A target maximum atomic spin moment among crystals of space group Cmmm that contain nickel

Among 12 crystals of space group Cmmm that contain nickel, I looked for one with a maximum atomic spin moment of 2.737 μB, give or take 0.050 μB. Each candidate was calculated separately with PBE in SIESTA 5.4.2.

From earlier calculations we already know the density of states near the Fermi level of every candidate:

| candidate | DOS within 0.2 eV of the Fermi level (states/eV per atom) |
|---|---|
| Fe2Ni3Pt3 | 0.757 |
| Fe2CoNi | 0.909 |
| FeNi | 0.782 |
| Co2NiPd | 1.187 |
| Fe3Co2Ni | 0.991 |
| Ni3Pt | 1.619 |
| Co2NiCu | 1.214 |
| CoNiPt2 | 1.277 |
| YCoNi4 | 1.165 |
| Co2NiRu | 1.448 |
| Fe4Co3Ni | 0.963 |
| Co2NiPt | 1.133 |

Looking at earlier results for crystals of space group Cmmm that contain nickel, those with a higher density of states near the Fermi level tend to have a smaller maximum atomic spin moment. I used that to pick candidates.

I started with YCoNi4, which gives 1.495 μB. Since the result is below the target, I picked a crystal with a lower density of states near the Fermi level, Fe2Ni3Pt3 with 0.757 states/eV per atom, and got 3.211 μB. Going by a straight line through the last two results, the target sits at roughly 0.870 states/eV per atom in density of states near the Fermi level. Next is Fe2CoNi (0.909 states/eV per atom), the closest match left, at 2.679 μB. That's below the target. Next is FeNi, whose density of states near the Fermi level is lower at 0.782 states/eV per atom, and it gives 2.759 μB. It's within the tolerance, so this is the one. Total: four runs.